Search over the pressure for a specified mean nearest-neighbour distance in Hf2TiMoSi4 (Pmmm)

At what pressure does the mean nearest-neighbour distance of Hf2TiMoSi4 (Pmmm) reach 2.5581 Å, to within 0.0020 Å? This is answered with a series of r2SCAN calculations in VASP 6.6.1. Only the settings 0, 4, 8, 12 and 16 GPa are available for runs in this workflow.

We start at 0 GPa, which gives 2.5938 Å. Because pressure usually brings the atoms closer together and the current value is too high, the workflow selects 4 GPa as the next setting. It returns 2.5821 Å. A linear estimate from the last two results puts the target at roughly 12.2 GPa, so the next run is at 12 GPa. It gives 2.5586 Å. The result is close enough to 2.5581 Å, and the search stops here after three runs.

For reference, the runs are tabulated below in the sequence in which they were made.

| pressure (GPa) | mean nearest-neighbour distance (Å) |
|---|---|
| 0 | 2.5938 |
| 4 | 2.5821 |
| 12 | 2.5586 |